# Matching a required longitudinal speed of sound within a set of crystals that contain indium

The question is which of 13 crystals that contain indium has a longitudinal speed of sound of 5.0 km/s, within 0.1 km/s. The longitudinal speed of sound is calculated for one candidate at a time with PET-OMAD-S in UPET. The following table lists the mean atomic mass of the candidates, which is known beforehand.

```
candidate            mean atomic mass (u)
Al3InAs4 (P-43m)                     61.9
AlGa2In2N5 (C222_1)                  46.6
AlInAs2 (P-4m2)                      72.9
YScInN3 (I4mm)                       48.5
GaIn5As2P4 (P1)                      76.5
Na2InAgP2 (P-4m2)                    55.1
AlIn2As3 (I-4m2)                     80.2
In3As2P (I-4m2)                      87.5
GaIn3AsN3 (Cm)                       66.4
GaIn2Cu3O6 (C2/m)                    48.8
GaInS2 (P4/mmm)                      62.2
GaInS3 (R32)                         56.1
AlIn2SbP2 (I-4m2)                    73.4
```

Earlier results for crystals that contain indium indicate that those with a higher mean atomic mass mostly have a lower longitudinal speed of sound, and the choice was guided by this.

Starting with GaIn5As2P4, a value of 4.5 km/s is found. This is too low, so a crystal with a lower mean atomic mass is taken next: GaIn3AsN3, with a mean atomic mass of 66.4 u. It gives 4.8 km/s. A linear estimate from the last two results places the target near a mean atomic mass of 59.7 u. The closest remaining candidate is Al3InAs4, at 61.9 u, which gives 5.0 km/s. This crystal meets the tolerance and is the one that was looked for.